A target effective electron mass among crystals of space group Cm

Calculations with LAK in VASP 6.6.1 are run on 14 crystals of space group Cm in turn. The aim is an effective electron mass of 0.385 mₑ. The tolerance is 0.020 mₑ. The calculations start from structures that had already been relaxed with PBEsol. The following table lists the band gap of each candidate. These values come from earlier calculations.

| candidate | band gap (eV) |
|---|---|
| Tl2Ge2I3Br3 | 0.531 |
| K2Ge2I3Br3 | 0.586 |
| Lu2AlGaO6 | 4.536 |
| Cs2Ge2I3Br3 | 0.523 |
| ZrSnPb2O6 | 3.252 |
| ScGaInN3 | 2.138 |
| WMo2TeO12 | 1.443 |
| Rb2Ge2I3Br3 | 0.457 |
| AlGaIn6N8 | 1.307 |
| Al3GaIn2N6 | 2.405 |
| NaLi7O4 | 5.318 |
| ScAl4GaN6 | 4.419 |
| MnCdSe2 | 2.103 |
| GaB4P5 | 0.960 |

Earlier results cover crystals of space group Cm. They show that a larger band gap mostly comes with a larger effective electron mass. The workflow uses this to pick candidates.

Candidate one is ScAl4GaN6. It yields 0.319 mₑ. This result is too low. The next candidate therefore has a larger band gap. It is NaLi7O4, with a band gap of 5.318 eV. Its result is 0.725 mₑ. A linear estimate from the last two results points to a band gap of about 4.565 eV. The closest remaining candidate is Lu2AlGaO6, with 4.536 eV. Its result is 0.388 mₑ. This crystal meets the tolerance. The search among candidates is complete.